This search asks which pressure gives TaC (P3m1) a change in volume per atom of -1.33 %, with a tolerance of 0.20 %. The answer comes from a series of calculations with PET-MAD-S 1.6 in UPET. Only 2, 4, 6 and 8 GPa are available as settings for the runs, and any answer must be chosen from among them.

At 2 GPa, the starting point of the search, the result is -0.86 %. Since the first run sat at the edge of the available settings and its value was too high, all remaining candidates lie on one side. Of these, 4 GPa comes next, and it gives -1.69 %. The target -1.33 % lies between the results for 2 GPa and 4 GPa, which are neighbouring settings, yet neither result falls within the tolerance. The closer of the two is 4 GPa, with -1.69 %. A straight line between the two results would reach the target at about 3.1 GPa.